Locating a wanted effective hole mass among crystals of three elements

I ask which of 12 crystals of three elements has an effective hole mass of 1.06 mₑ, within 0.04 mₑ, and calculate the effective hole mass for one candidate at a time with rVV10 in the unnamed code. From earlier calculations, the candidates have the minimum direct gaps shown here.

```json
[
  {"candidate": "GeSn3O4 (P4mm)", "minimum direct gap (eV)": 1.628},
  {"candidate": "Al3B4N7 (Cm)", "minimum direct gap (eV)": 3.252},
  {"candidate": "WMo3Se8 (P-6m2)", "minimum direct gap (eV)": 1.200},
  {"candidate": "ZnMoO4 (C2/c)", "minimum direct gap (eV)": 2.650},
  {"candidate": "GaB2N3 (Fmm2)", "minimum direct gap (eV)": 3.548},
  {"candidate": "SnPbBr4 (P4/nmm)", "minimum direct gap (eV)": 1.575},
  {"candidate": "H3C3S (P2_1/c)", "minimum direct gap (eV)": 1.350},
  {"candidate": "InSbS (C2/m)", "minimum direct gap (eV)": 0.819},
  {"candidate": "B6SbN5 (R32)", "minimum direct gap (eV)": 0.902},
  {"candidate": "BiTeCl (P6_3mc)", "minimum direct gap (eV)": 1.008},
  {"candidate": "W4Te5S3 (Cm)", "minimum direct gap (eV)": 1.002},
  {"candidate": "H4SeC7 (Pbca)", "minimum direct gap (eV)": 2.392}
]
```

I choose candidates with the help of earlier results for crystals of three elements: in these, the minimum direct gap and the effective hole mass mostly rise together, so a larger minimum direct gap points to a larger effective hole mass.

A first calculation, for ZnMoO4, gives an effective hole mass of 1.42 mₑ. Since the result lies above the target, I choose a candidate with a smaller minimum direct gap. It is GeSn3O4 (1.628 eV), and the result is 1.68 mₑ. With GeSn3O4 the value moved the wrong way, which shows that minimum direct gap is not the only factor. I carry on. To bring the value down I take InSbS, whose minimum direct gap of 0.819 eV is smaller. It yields 0.43 mₑ. The linear estimate through the last two points is a minimum direct gap of 1.227 eV. The nearest candidate still open is WMo3Se8, with 1.200 eV. The result is 1.04 mₑ. The result 1.04 mₑ for WMo3Se8 lies close enough to 1.06 mₑ, and I stop here, having made four runs.